Target: a mean nearest-neighbour distance of 2.228 Å for Sc3InN4 (C2/c), within 0.002 Å. The biaxial strain in the (001) plane is varied. Runs use PBEsol in VASP 6.6.1. Runs are available only at -1.5, 0, +1.5 and +3 %.

The search starts at 0 %. The result is 2.211 Å. The value so far is too low. Since stretching a crystal usually moves its atoms apart, the next setting is +1.5 %. It gives 2.227 Å. This meets the target. At +1.5 % the value is 2.227 Å. The search took two runs.